### Exercise: finding a wanted elastic constant C33 among crystals that contain antimony

Our target is an elastic constant C33 of 63 GPa, with a tolerance of 3 GPa. The candidates are 8 crystals that contain antimony. We compute their elastic constants C33 one by one with optB88-vdW in SIESTA.

Earlier calculations provide one number per candidate, the mean nearest-neighbour distance. The table shows them.

\begin{tabular}{lr}
\hline
candidate & mean nearest-neighbour distance (Å) \\
\hline
LiMgSb (P4/nmm) & 2.8486 \\
InBSbP (R3m) & 2.2266 \\
GaInSbP (R3m) & 2.5283 \\
Al3BiSb2 (I-4m2) & 2.7310 \\
GaInSb2 (P-4m2) & 2.7631 \\
K2SrSb2O7 (I4/mmm) & 2.1698 \\
Al3Sb2As (I-4m2) & 2.6206 \\
In2SbP (P3m1) & 2.6782 \\
\hline
\end{tabular}

We can use a trend found in earlier results for crystals that contain antimony. In these crystals, the elastic constant C33 is mostly lower where the mean nearest-neighbour distance is larger. That guides our choice.

Step 1: calculate In2SbP. The result is 91 GPa. This is too high. So we choose a crystal with a larger mean nearest-neighbour distance: LiMgSb, with 2.8486 Å. It gives 65 GPa. This is within the tolerance. So this crystal is the one we were looking for.